**Screening crystals that contain molybdenum by density**

Which of 13 crystals that contain molybdenum has a density of 8.3 g/cm³, within 0.1 g/cm³? We calculate the density for one candidate at a time, with PBE+D3(BJ) in GPAW 26.7.0. We already know the mean atomic mass for each candidate:

```
candidate,structure,mean atomic mass (u)
Mo2TeS3,Cm,69.28
ReMo3Se4S4,P3m1,76.52
ReMo2Se3S3,Cm,79.02
NbMo3Se7S,P3m1,80.47
W2Mo2SeS7,P3m1,71.91
TaMo3Se3S5,Pm,72.17
Ta2ReMoSe8,P3m1,106.32
PtReMo2S8,P3m1,69.14
ReMoSe2S2,P3m1,84.04
PtMo3S8,P-6m2,61.62
HfMoS4,P-6m2,67.11
VWMo2S8,P-6m2,56.93
WMoP2I2,P-6m2,99.26
```

Earlier data on crystals that contain molybdenum show a trend. Those with a higher mean atomic mass mostly also have a higher density. We let this trend guide the search.

1. The search begins with ReMoSe2S2, at a density of 7.7 g/cm³.
2. Below the target. Next comes WMoP2I2, with a higher mean atomic mass of 99.26 u. It gives 8.3 g/cm³.

So this crystal is the one we want. The search ends.